### Finding the biaxial strain in the (001) plane that gives LuCu5 (F-43m) the volume per atom I want

The question is at which biaxial strain in the (001) plane the volume per atom of LuCu5 (F-43m) reaches 13.782 Å³, within 0.030 Å³, and PET-OMAD-S calculations in UPET are used to find it. The calculations can only be done at -2, -1, 0, +1 and +2 %, not at values in between.

At -2 %, the first result is 13.343 Å³.

Because stretching a crystal usually gives it more volume, a result that is too low points toward 0 %. Running that setting gives 13.605 Å³.

Drawing a straight line through the two most recent points puts the target near +1.4 %, so the next run is at +1 %, the closest setting available, and it yields 13.733 Å³.

Since the value moved the right way but fell short, +2 % comes next and gives 13.860 Å³.

No available setting hits the target. The neighbouring settings +1 % and +2 % bracket 13.782 Å³, yet both miss it by more than the tolerance, with +1 % coming closest at 13.733 Å³. Interpolating linearly between them puts the target at roughly +1.4 %.

For reference, here are all the runs described above, in the order I made them:

```
strain (%)  volume per atom (Å³)
-2                        13.343
0                         13.605
1                         13.733
2                         13.860
```